Matching a target effective electron mass within a set of crystals that contain tantalum

The task is to find, among 11 crystals that contain tantalum, a crystal with an effective electron mass of 0.26 mₑ within 0.06 mₑ. We calculate one candidate after another with PBE, using CP2K. The calculations use crystal structures that we relax beforehand with r2SCAN.

Each candidate's minimum direct gap is known from earlier calculations. The values are as follows.

| candidate | minimum direct gap (eV) |
|---|---|
| TaNb2VO10 (Pm) | 2.02 |
| La2LuTaO7 (Cmmm) | 2.97 |
| ScHf2TaO8 (I-4) | 4.08 |
| La2TaAlO7 (Cmmm) | 0.72 |
| TaAu3Te2S2 (Cmm2) | 1.22 |
| LiTaN2 (R-3m) | 2.05 |
| Ta2NbVO10 (Pm) | 1.54 |
| LaTaPb2O6 (C2/m) | 1.97 |
| YHf2TaO8 (I-4) | 4.04 |
| TaAgO3 (Fd-3m) | 1.62 |
| Rb2TaNbO6 (Pmm2) | 2.46 |

Earlier results for crystals that contain tantalum show that those with a larger minimum direct gap mostly have a larger effective electron mass. I use this to guide the choice. We start with LiTaN2, whose effective electron mass comes out at 0.70 mₑ. With the result above the target, we turn to a smaller minimum direct gap. The candidate TaAu3Te2S2 has a minimum direct gap of 1.22 eV and gives 0.24 mₑ. That is close enough to 0.26 mₑ, and the search ends with this crystal.